For ZnGeN2 (P2_1/c), we search for the share of Ge replaced by Si that gives an electronic permittivity of 4.601 within 0.040. The calculations use r2SCAN in the unnamed code. Calculations are possible at 0, 25, 50, 75 and 100 % and at no intermediate or further settings.

The first run, at 25 %, gives 5.142. The value is too high. With only one run we cannot tell the direction, so we try 75 % as well and obtain 4.774.

A linear estimate from the last two runs places the target near 99 %. We run at 100 %, the closest setting available, and obtain 4.612. With this value inside the tolerance, no further run is needed.